## Finding the share of S replaced by O that gives Zn2AlAgS4 (I-42m) the wanted lattice parameter c

The goal is to find the share of S replaced by O at which the lattice parameter c for Zn2AlAgS4 (I-42m) comes to 9.2962 Å, within 0.1000 Å. I ran PBEsol calculations in the unnamed plane-wave code at several settings. The calculations can only be done at 0, 25, 50, 75 and 100 %. Any answer has to come from that set.

At 75 %, the first calculation comes out at 8.8087 Å. The value is below the target, but a single run doesn't show the direction. A second run at 25 % gives 10.0800 Å. A straight-line fit to the last two runs points to about 56 %. The nearest setting is 50 %, with a result of 9.3083 Å. That's within the tolerance, so the search is done.